Picking from crystals of space group I-4m2 by minimum optical phonon frequency

Search among 10 crystals of space group I-4m2 for a minimum optical phonon frequency of 18 cm⁻¹, tolerance 3 cm⁻¹. Each candidate run separately with PET-OMat-S in UPET.

Known from earlier runs: the bulk modulus of each candidate. See the table.

| candidate | bulk modulus (GPa) |
|---|---|
| ZrFePdSi2 | 166 |
| HfNiRuSi2 | 186 |
| Ga3B2N5 | 225 |
| CeFeRuP2 | 124 |
| Hg5Te2S3 | 42 |
| TiFePdSi2 | 163 |
| TiMoC | 189 |
| NbAl2Ru | 174 |
| AlGa2Sb3 | 47 |
| HfFePdSi2 | 176 |

Among crystals of space group I-4m2, earlier results link a higher bulk modulus to a higher minimum optical phonon frequency in most cases. The choice follows this.

Started with ZrFePdSi2. Got 125 cm⁻¹.

Over target, so lower bulk modulus next. Candidate Hg5Te2S3, bulk modulus 42 GPa. Result: 16 cm⁻¹.

This is the crystal we were looking for. The search ends.